Target: lattice parameter c of AlN (wurtzite) equal to 5.19 Å within 0.01 Å, varying share of Al replaced by Ga. Method PBEsol, code unnamed. There are no runs outside 0, 25, 50, 87.5 and 100 %, so intermediate settings cannot be checked.

The initial calculation at 0 % gives 4.98 Å. Result of the first run is too low, and it was taken at the outermost setting. The search therefore continues on the only side left, with 25 %, giving 5.05 Å. The last two runs, joined by a straight line, reach the target at roughly 75 %. At 87.5 %, the nearest possible setting, the result is 5.16 Å. Right direction, too short. Going further, to 100 %, gives 5.19 Å. That is within the tolerance of the target, so the search stops here after four runs.